For SiC (wurtzite), the biaxial strain in the (0001) plane is sought at which the in-plane stress equals −9.689 GPa to within 0.900 GPa. The calculations employ PBE and were run in VASP. Runs are possible at -1.5, -0.75, +0.75 and +1.5 % and at no other settings.

The initial run was made at +0.75 % and produced 4.257 GPa.

It is established that more stretching needs more tensile stress. Given that the value so far is too high, the next setting to examine is −1.5 %, and its result is −9.355 GPa. The tolerance is met, and the search is accordingly closed.